At which strain along [001] under uniaxial stress does the mean nearest-neighbour distance of Ti2TaCrC4 (Cmmm) reach 2.118 Å, within 0.001 Å? We answer this with MACE-MPA-0 calculations in MACE 0.3.16. Only the settings -2, -1, 0, +1 and +2 % are available, so the search is limited to these values.

At 0 %, the first result is 2.126 Å. Because stretching a crystal usually moves its atoms apart and the current value is too high, the next setting to try is −1 %. This yields 2.122 Å. Following a straight line through the two latest results, the target should lie near −2.0 %. The run at −2 %, the nearest setting, gives 2.118 Å. That is within the tolerance, and the search ends after three runs.